## Which of the crystals that contain strontium has the wanted density of states near the Fermi level

Of 12 crystals that contain strontium, I want the one whose density of states near the Fermi level is 0.768 states/eV per atom, within 0.020 states/eV per atom. Calculations with PBE in FLEUR MaX-R8.1 are done for one candidate at a time. The structures used here come from earlier relaxations with PBEsol. The following table gives the known mean atomic mass for every candidate.

| candidate | structure | mean atomic mass (u) |
|---|---|---|
| SrTaSe2 | P-6m2 | 106.6 |
| SrZnCuGe2 | I-4m2 | 72.4 |
| Sr5AlCd4 | P4/mmm | 91.5 |
| SrCdSi | P-6m2 | 76.0 |
| Sr5Zn4Al | P4/mmm | 72.7 |
| SrSi2 | R-3m | 47.9 |
| Sr2CrAgO4 | P4/mmm | 49.9 |
| SrCo2Ge2 | I4/mmm | 70.1 |
| Sr2FeCuO6 | Fm-3m | 39.1 |
| SrMnPt | Imma | 112.5 |
| SrFePt | Imma | 112.8 |
| SrAlSi | P-6m2 | 47.6 |

Among crystals that contain strontium, the mean atomic mass and the density of states near the Fermi level have mostly risen together in earlier results: where the mean atomic mass is higher, the density of states near the Fermi level is usually higher. The search uses this as a guide.

The first candidate is SrZnCuGe2, and its density of states near the Fermi level comes out as 0.232 states/eV per atom. Since the value is too low, a higher mean atomic mass is needed. SrFePt has 112.8 u and gives 0.758 states/eV per atom. The search is complete after two runs, since this crystal is the one that was looked for.